Using PET-OMat-S in UPET, we search for the strain along [110] under uniaxial stress at which the volume per atom of GaInSb2 (P-4m2) lies within 0.02 Å³ of 33.03 Å³. Runs are available only at -2, -1, 0, +1 and +2 %, and no intermediate settings may be used.

At 0 %, the starting point, the result is 33.23 Å³. So far the value is too high. Since stretching a crystal usually gives it more volume, the next setting should lie on the side that corrects this, and we therefore try −2 %, which gives 33.02 Å³. The result is within the tolerance of the target, so we stop here, having made two runs.